Screening crystals that contain zinc by their mean nearest-neighbour distance

Which of 12 crystals that contain zinc has a mean nearest-neighbour distance of 3.2077 Å, within 0.0200 Å? To find out, the mean nearest-neighbour distance is calculated for one candidate at a time with SevenNet-l3i5 in SevenNet. The mean atomic mass is already known for every candidate, and the table below lists it.

\begin{tabular}{lrr}
\hline
candidate & structure & mean atomic mass (u) \\
\hline
MgZn3Se2S2 & R3m & 55.3 \\
ZnSn3 & P6\_3/mmc & 105.4 \\
Mg2ZnCdO4 & R3m & 36.3 \\
Zn3CdO4 & Pm & 46.6 \\
ZnSnO3 & R32 & 46.4 \\
ZnCrSi & C2 & 48.5 \\
ZnPtSi & half-Heusler & 96.2 \\
ZnSe & P4\_2/mnm & 72.2 \\
Mg3Zn2CdO6 & P3m1 & 34.3 \\
MgZn3Si4N8 & R-3m & 27.8 \\
Zn2SeS & Pmn2\_1 & 60.4 \\
Zn5Te2Se2S & R3m & 77.2 \\
\hline
\end{tabular}

In earlier results for crystals that contain zinc, a higher mean atomic mass has mostly been accompanied by a larger mean nearest-neighbour distance. We use this trend to decide which of the candidates to examine.

The first candidate is MgZn3Se2S2, and its mean nearest-neighbour distance comes out as 2.4140 Å. Since the value lies below the target, we turn to a crystal with a higher mean atomic mass, namely ZnSn3 with 105.4 u, and obtain 3.2068 Å. This is within the tolerance around the target of 3.2077 Å, so the crystal sought has been found.